## Identification of a crystal with a prescribed band gap among crystals of four elements

Calculations with vdW-DF-C09 in SIESTA are performed on one candidate at a time to find which of 15 crystals of four elements has a band gap of 0.770 eV, within 0.100 eV. The calculations were carried out on structures that had already been relaxed with r2SCAN. Each candidate's mean atomic mass, already known, is given in the table below.

```
candidate	structure	mean atomic mass (u)
Lu4Sb2AsP	P2/m	131.2
Y2Sc3InN6	C2/m	42.6
NiPtSiGe	Pmn2_1	88.6
In3Co3Ni2Pd4	P3m1	88.7
BaCaPd4Bi4	I4/mmm	143.9
SrHfAl2O6	R32	41.6
Ba2CaTi3O9	P-3m1	40.2
Hf3Mo3C2N4	P-3m1	75.3
SiGe2SnO8	Imm2	35.0
HfSiSn2O8	C2/m	47.7
BaCaHf2O6	Amm2	63.0
Al5GaIn2As8	Imm2	64.6
BaCaPd4Sb4	I4/mmm	109.0
KYMgH6	P3m1	17.6
Ti2FeNiO6	R3	30.6
```

Among crystals of four elements, a higher mean atomic mass has been found in earlier results to go mostly with a smaller band gap, and the selection was guided accordingly.

The search is begun with Ba2CaTi3O9, giving 1.769 eV.

This result is too high, so a crystal with a higher mean atomic mass is taken next: Al5GaIn2As8, with a mean atomic mass of 64.6 u. It gives 0.795 eV.

The target of 0.770 eV is reached by Al5GaIn2As8, which gives 0.795 eV.